Searching crystals of space group Pc for a wanted formation energy

The goal is a formation energy of -1.463 eV/atom, within 0.070 eV/atom. The candidates are 12 crystals of space group Pc. We compute them one by one using PBEsol in VASP.

We do know the mean atomic mass of every candidate. The table lists it:

```
candidate     mean atomic mass (u)
In4Sb2AsP                   101.09
CoNiRhRu                     80.40
SnSiO4                       35.13
Ti3MoN2                      44.59
PdPtCl4                      73.88
Sn2Pb2TeSeS2                115.31
ZnSiSbAs                     72.54
Cu3PS4                       43.73
MgZnCl4                      38.58
Zn2SiGeAs4                   66.40
BeAg2SiO4                    39.60
GeSeS                        61.22
```

Among crystals of space group Pc, earlier results link the two properties. A higher mean atomic mass mostly comes with a higher formation energy. That guides the next choice. Take CoNiRhRu first. It gives 0.099 eV/atom. The result is too high, so the next mean atomic mass should be lower. MgZnCl4 has 38.58 u. It gives -1.484 eV/atom. This meets -1.463 eV/atom within the tolerance. So the search has found its crystal.